The aim is to find the biaxial strain in the (0001) plane at which Ga3PN2 (P3m1) has a volume per atom of 14.252 Å³, to within 0.040 Å³. The runs use PBEsol in VASP 6.6.1. Only the settings -1.2, 0, +1.2 and +2.4 % are available, so the search is limited to these values.

We start at −1.2 % and get 13.725 Å³. The current value is too low. From physics, stretching a crystal usually gives it more volume. That points us to +1.2 %, and the run gives 14.234 Å³. This is close enough to 14.252 Å³: 14.234 Å³ at +1.2 %, found in two runs.